## Screening point defects in crystals that contain nickel for a target gap between filled and empty levels

The aim is to find, among 10 point defects in crystals that contain nickel, one with a gap between filled and empty levels of 0.920 eV within 0.040 eV. Candidates are calculated one by one using r2SCAN+rVV10 in the unnamed code. The candidates and their distance to the site's neighbours, as found in earlier calculations, are as follows.

\begin{tabular}{lrrr}
\hline
candidate & crystal structure & defect & mean distance to neighbours (Å) \\
\hline
ScNiSb & half-Heusler & Pt-doped, cell of 48 atoms & 2.70 \\
NiMoO4 & P2/c & Ga-doped, cell of 24 atoms & 1.98 \\
NiO2 & CdI2 type & Co-doped, cell of 54 atoms & 1.86 \\
GeNi2O4 & spinel & H-doped, cell of 28 atoms & 1.58 \\
NiIClO8 & R3 & N-doped, cell of 33 atoms & 1.49 \\
Ni2SiO4 & spinel & F-doped, cell of 28 atoms & 1.60 \\
NiRuSiGe & P2\_1 & 25\% Au & 2.73 \\
MgTiNi2Sb2 & I-42d & Cu-doped, cell of 24 atoms & 2.62 \\
NiRuSi2 & P2\_1 & 25\% Ir & 2.64 \\
Zr3Ni3Sb4 & I-43d & Co-doped, cell of 40 atoms & 2.62 \\
\hline
\end{tabular}

The search draws on a trend seen in earlier results for point defects in crystals that contain nickel, where a larger distance to the site's neighbours mostly comes with a smaller gap between filled and empty levels. The search starts with Cu-doped MgTiNi2Sb2. Its gap between filled and empty levels comes out at 0.000 eV. Too low. The next choice is F-doped Ni2SiO4, whose distance to the site's neighbours of 1.60 Å is smaller, and it yields 0.910 eV. That matches the target within the tolerance, and the search stops.